**Finding a crystal with a given ionisation energy among films with (110) faces**

Among 10 films with (110) faces, I searched for one whose ionisation energy is 4.874 eV to within 0.200 eV. Each candidate was calculated separately with PBE in CP2K. All structures used here had first been relaxed with PBEsol. Earlier calculations provide the band gap for all candidates. I list them here.

```
candidate	crystal structure	film	band gap (eV)
Cs2TiBr2Cl4(110)	Imm2	6.0 Å	1.9
LaH3(110)	Fm-3m	5.8 Å	0.7
In2Si2O7(110)	C2/m	15.6 Å	2.4
GeSe2(110)	I-42d	8.1 Å	1.4
NbGaO4(110)	C2/m	7.2 Å	3.5
Rb4HCl3(110)	P4/mmm	6.5 Å	3.1
HgTe(110)	zinc blende	9.2 Å	0.7
Cs2Pt3Se2S2(110)	Fmm2	5.6 Å	0.3
Ga5B2N7(110)	–	11 Å, B at the surface	1.3
Sn3Se3S2O(110)	–	8 Å, O at the surface	0.6
```

Among films with (110) faces, earlier results indicate that a larger band gap usually comes with a higher ionisation energy. This tells me which candidate to try. I began with In2Si2O7(110), whose ionisation energy I calculated as 7.262 eV. Since the value exceeds the target, I took HgTe(110), whose band gap is smaller at 0.7 eV. The result was 4.769 eV. That matches the target of 4.874 eV within the tolerance, so this is the crystal I was after.